Searching among crystals that contain nitrogen for a given electronic permittivity

One at a time, 12 crystals that contain nitrogen are calculated with r2SCAN in the unnamed plane-wave code until one has an electronic permittivity of 4.460, within 0.200. Earlier calculations give the band gap of each candidate:

```
candidate          band gap (eV)
AlN (NiAs type)              5.7
ScAlGa2N4 (P-42m)            3.0
Y2ScGaN4 (Cm)                1.2
LiH2N (I-4)                  3.9
SiGe4SnN8 (Pm)               2.4
YIn2N3 (P-3m1)               1.4
CuCSN (R3m)                  2.4
Al2GaN3 (P6_3mc)             3.8
Al2Ga4P3N3 (C222)            1.4
Sc3Ga2InN6 (Cm)              1.7
Al5AsN4 (I-4)                2.4
TiZnN2 (P3m1)                1.3
```

Earlier results for crystals that contain nitrogen show that those with a larger band gap mostly have lower values of electronic permittivity. This guides the choice.

First comes YIn2N3, which gives 8.425.

This is more than the target, which points toward a larger band gap. Al2GaN3, with 3.8 eV, gives 4.565.

Being close enough to 4.460, this crystal ends the search.